We need the share of Sn replaced by Pb that brings the lattice parameter c of ThCoSn (P-62m) to 4.161 Å, within 0.003 Å. Runs are made with PET-OMat-S in UPET. The run grid is fixed at 0, 33.3, 66.7 and 100 %. Points between these settings cannot be run.

Start at 66.7 %. Result: 4.146 Å. That is too low. One run does not show which way to go, so a second run is made at 0 %. It gives 4.107 Å. A linear estimate puts the target near 92 %. The run at 100 %, the nearest available, gives 4.161 Å. The result is close enough to 4.161 Å. The search ends here, after three runs.